To establish the pressure that gives Ti5Te4 (I4/m) a lattice parameter c of 3.7258 Å (tolerance 0.0020 Å), a series of r2SCAN calculations was performed with VASP. Runs are available at 0, 0.5, 1 and 1.5 GPa and at no other settings.

An initial calculation at 0 GPa returned 3.7573 Å.
The next setting, 1 GPa, was selected on physical grounds: the value so far was too high, and pressure usually shortens the lattice parameters. This run gave 3.7360 Å.
The last two results, joined by a straight line, point to about 1.48 GPa. A calculation at the nearest available setting, 1.5 GPa, gave 3.7263 Å.
With this value inside the tolerance, the search was concluded.